At which biaxial strain in the (0001) plane does LaYAl2O6 (R32) reach a strain normal to the plane of 0.541 %, within 0.050 %? Runs with MACE-MPA-0 in MACE answer this. The grid of settings is fixed at -1, -0.5, +0.5 and +1 %, so every run has to use one of these.

Run 1: +0.5 %, result -0.242 %.

Current result: too low. Because a crystal that is stretched in a plane usually gets thinner across it, -0.5 % is the setting to try next. The run gives 0.250 %.

The last two runs put the target at about -1.09 % on a straight line. The closest setting, -1 %, gives 0.507 %.

This is within tolerance of the target, so the search ends.